Which of these 15 sheets that contain sulfur has an electron affinity of 3.959 eV, to within 0.080 eV? We find out by calculating candidates one after another with optB88-vdW in CP2K. All structures used here come from an earlier relaxation with PBE+D3(BJ). From earlier calculations, the candidates have the following values of band gap:

| candidate | form | band gap (eV) |
|---|---|---|
| HfTiS4 | 2 layers | 0.36 |
| ZrHf2S6 | single layer | 1.21 |
| ZrHfSn2S8 | 2 layers | 1.24 |
| ZrHfS4 | 3 layers | 1.05 |
| In3Se2S | 2 layers | 1.07 |
| TiSn2S6 | single layer | 0.59 |
| WMo2S6 | single layer | 1.82 |
| Hf3SeS5 | single layer | 1.07 |
| WS2 | single layer | 1.93 |
| W2MoS6 | single layer | 1.86 |
| InS | turned 180°, S over a hollow | 1.26 |
| MoTeS | 2 layers | 0.87 |
| PtS2 | single layer | 1.82 |
| BiSbTe2S | single layer | 0.92 |
| PtSn2Se2S4 | single layer | 1.49 |

Among sheets that contain sulfur, those with a larger band gap mostly have a smaller electron affinity, judging by earlier results. That shapes which candidate we try. Starting with PtSn2Se2S4, we get an electron affinity of 5.000 eV. That is too high, so we move to a crystal with a larger band gap: WS2, at 1.93 eV. It gives 4.001 eV. This crystal fits the requirement, which wraps up the search after two runs.